Which of the films that contain sodium reaches a target maximum atomic spin moment

Candidates from a set of 9 films that contain sodium are calculated one at a time with PBEsol in the unnamed plane-wave code, until one shows a maximum atomic spin moment of 2.70 μB within 0.08 μB.

The following table gives the mean nearest-neighbour distance of each candidate as obtained in earlier calculations.

| candidate | crystal structure | film | mean nearest-neighbour distance (Å) |
|---|---|---|---|
| NaCrSe2(11-20) | R-3m | 3.7 Å | 2.52 |
| KNaRhF6(10-10) | – | 10 Å, Na at the surface | 2.05 |
| NaCrS2(11-20) | R-3m | 3.5 Å | 2.39 |
| Na2LiNi3O6(001) | P-1 | 18.6 Å | 1.96 |
| NaMnP(100) | P4/nmm | 5.6 Å | 2.48 |
| Na2CeYSe4(010) | C2/m | 4.2 Å | 2.75 |
| Na2MnN2(11-20) | P-3m1 | 8.9 Å | 2.00 |
| NaCr2Ag3O4(10-10) | – | 10 Å, Na at the surface | 2.03 |
| Na2MnCl4(010) | Pbam | 11.8 Å | 2.54 |

Earlier results for films that contain sodium show that those with a larger mean nearest-neighbour distance mostly have a larger maximum atomic spin moment, and this trend guides the choice among the candidates. For Na2LiNi3O6(001), the first candidate, we obtain a maximum atomic spin moment of 0.73 μB. To bring the value up, we select NaMnP(100), whose mean nearest-neighbour distance of 2.48 Å is larger, and obtain 2.54 μB. The last two results place the target at a mean nearest-neighbour distance of about 2.53 Å on a straight line. Nearest among the remaining crystals is NaCrSe2(11-20) (2.52 Å), which gave 2.71 μB. The result identifies this crystal as the one sought.